**Finding the strain along [010] under uniaxial stress that gives Si2GeSnO8 (Pmmm) a chosen band gap**

We want to find the strain along [010] under uniaxial stress at which Si2GeSnO8 (Pmmm) has a band gap of 2.150 eV, give or take 0.007 eV. To find it, we run PBEsol calculations in VASP 6.6.1. The available settings are limited to 0, +0.8, +1.6 and +2.4 %.

At +1.6 %, the first calculation yields 2.200 eV. That is too high, and a single run doesn't tell us which way to go, so a second run is made at +0.8 %. It gives 2.248 eV. The last two runs, joined by a straight line, put the target at roughly +2.43 %. At +2.4 %, the closest setting to that, the result is 2.154 eV. The result falls within the tolerance, so the search is finished after three runs.

The following table gathers every run described so far, listed in the order they were made.

```
strain (%),band gap (eV)
1.6,2.200
0.8,2.248
2.4,2.154
```